**Setting pressure so that ScN (rock salt) has the wanted Young's modulus**

Question: at which pressure does the Young's modulus of ScN (rock salt) reach 401 GPa, within 2 GPa? Answered with PET-OMAD-S calculations in UPET. Only the settings 0, 1.5, 3 and 6 GPa are open for runs.

First run at 6 GPa: 422 GPa. The first run used a setting at one end of the available range, and its value came out too high. Only settings on one side remain, so the next run uses 1.5 GPa. It gives 391 GPa.

The last two points put the target near 3.0 GPa on a straight line. Run at 3 GPa, the nearest available, gives 400 GPa. This meets the target within the tolerance, and no further runs are needed.